Our question: at what pressure does the mean nearest-neighbour distance of GaAs (wurtzite) reach 2.4077 Å, within 0.0030 Å? We answer it with PBEsol+D3(BJ) calculations in GPAW 26.7.0. Our choice is limited to 0, 1.5, 3, 4.5 and 6 GPa. Any other setting is outside what we can compute.

We begin with a run at 0 GPa. It returns 2.4377 Å. So far the value is too high. Since pressure usually brings the atoms closer together, the search moves to 1.5 GPa. That run gives 2.4226 Å.

Fit a straight line to the last two points. The target falls at roughly 3.0 GPa. So we run at 3 GPa, the nearest setting. We get 2.4088 Å. This is close enough to the target of 2.4077 Å. We stop here.